Using rSCAN in VASP, we calculate the minimum direct gap of 10 crystals of space group C2/m one at a time until one reaches 0.6 eV, within 0.1 eV. The geometries were taken from an earlier relaxation with PBE. The following table gives the mean atomic mass, already available for all candidates.

```
candidate	mean atomic mass (u)
AlGaO3	28.9
SnPb5Se2S4	120.1
SnPbO3	74.8
In2Si2O7	36.2
Si2Sn	58.3
YSc6InN8	36.6
CdSnO3	55.8
In2Ge2O7	44.3
Ga2In2SiO8	40.4
GePb5Se2S4	116.2
```

Earlier results for crystals of space group C2/m show that those with a higher mean atomic mass mostly have a smaller minimum direct gap. This trend guides the choice among the candidates.

1. For YSc6InN8, the first candidate, the calculated minimum direct gap is 0.8 eV.
2. This is too high, so a crystal with a higher mean atomic mass is chosen next: Ga2In2SiO8, with a mean atomic mass of 40.4 u. It gives 2.1 eV.
3. The value for Ga2In2SiO8 went away from the target rather than toward it. Clearly the mean atomic mass is not the whole story, and the search continues. Being above the target, this result leads us to SnPbO3, which has a higher mean atomic mass of 74.8 u. The calculation returns 2.0 eV.
4. Since the value is too high, we move to a crystal with a higher mean atomic mass, namely GePb5Se2S4 at 116.2 u. Its result is 0.6 eV.

That crystal meets the target within the tolerance, so the search concludes here, having taken four runs.